Among 12 crystals that contain silicon, which one comes to a band gap of 4.7 eV, within 0.2 eV? To find out, PBE+SOC calculations are run in SIESTA, one crystal at a time. Structural relaxation was done first, with PBEsol, and the calculations here were run on the resulting structures.

The mean atomic mass of each candidate is already known and is listed below.

| candidate | structure | mean atomic mass (u) |
|---|---|---|
| Si2SnO6 | C2 | 30.1 |
| Si2Ge3Sn | Cc | 65.5 |
| Si7Ge | Cm | 33.7 |
| ZrSiC2 | R3m | 35.8 |
| Zn2SiSnO6 | R3 | 37.4 |
| Si7Sn | Cm | 39.4 |
| Si2GeO6 | C2 | 25.0 |
| SiSn | Pmma | 73.4 |
| MgSiAsP | R3m | 39.6 |
| Si2Sn3C3 | Pm | 56.0 |
| Zr2SiGeO8 | P3 | 34.3 |
| SiGe3 | P-4m2 | 61.5 |

Earlier results for crystals that contain silicon show that those with a higher mean atomic mass mostly have a smaller band gap. This guides the choice of the next candidate. First calculated: SiGe3, giving 0.3 eV. Since the value lies below the target, we take Si2GeO6, whose mean atomic mass is lower at 25.0 u. Its result is 4.7 eV. Since this lies within the tolerance, the search ends with this crystal.